The effective electron mass of Ba2HfTiO6 (Pmm2) as a function of biaxial strain in the (001) plane: locating a target value

At what biaxial strain in the (001) plane does the effective electron mass of Ba2HfTiO6 (Pmm2) reach 1.701 mₑ, to within 0.010 mₑ? We answer this with PBEsol calculations in VASP. Since calculations could be done at -1.2, 0, +1.2 and +2.4 % only, the question must be answered among these values.

At 0 %, the starting point, the result is 1.620 mₑ. The value is below the target. With only one point we cannot tell the direction, so we try +2.4 % as well, which gives 1.401 mₑ. The linear estimate from the last two runs is about −0.9 %. The nearest setting we can use is −1.2 %, giving 1.699 mₑ. We have thus reached 1.701 mₑ within the tolerance, and the search finishes here.